For SnSe2 (single layer), which biaxial strain in its plane gives a film height of 3.15 Å? Within 0.01 Å is close enough. Calculations with PBE in CP2K will tell. Only a fixed set of settings is allowed: -1.2, 0, +1.2 and +2.4 %.

To begin, we take -1.2 %. This yields 3.24 Å.
The first setting was the outermost one available. Its value was too high. So the remaining choices all lie on one side. We try +1.2 % next and obtain 3.18 Å.
From the last two runs, a linear estimate gives roughly +2.4 %. The closest setting we can use is +2.4 %. There the value is 3.15 Å.
This meets the target of 3.15 Å. We stop here.